The aim is a mean nearest-neighbour distance of 2.0604 Å for MgZnCd2O4 (P3m1), within 0.0020 Å, by changing the biaxial strain in the (10-10) plane. Each setting was calculated with SevenNet-l3i5, using SevenNet. Keep in mind that we can only run the calculations at -2.4, -1.2, 0, +1.2 and +2.4 %, so the answer has to be one of those settings.

Starting at 0 %, the value is 2.0688 Å.

The current result is too high, and stretching a crystal usually moves its atoms apart. Putting those two together, the next setting to try was -1.2 %. It gave 2.0598 Å. Since this is within the tolerance, the search is finished, with two runs in total.